The aim was to find the share of Zn replaced by Mg at which the lattice parameter a of ZnSiN2 (Pna2_1) reached 5.2791 Å, within 0.0020 Å. This was done with PET-OMAD-S calculations in UPET. Runs could be performed only at 0, 25, 50, 75 and 100 %.

The first value obtained, at 0 %, was 5.2353 Å.
Since the first run was at the limit of the range and gave too low a value, every remaining candidate lay on one side of it. The following run used 25 % and returned 5.2453 Å.
That step moved towards the target without reaching it, and a run further on, at 50 %, gave 5.2549 Å.
Since the last step had not gone far enough, the search continued in the same direction to 75 %, which gave 5.2680 Å.
A straight line through the last two runs reached the target at about 96 %. The nearest available setting was 100 %, which gave 5.2800 Å.
That value was close enough to 5.2791 Å, and no further runs were made. In total the search took five runs.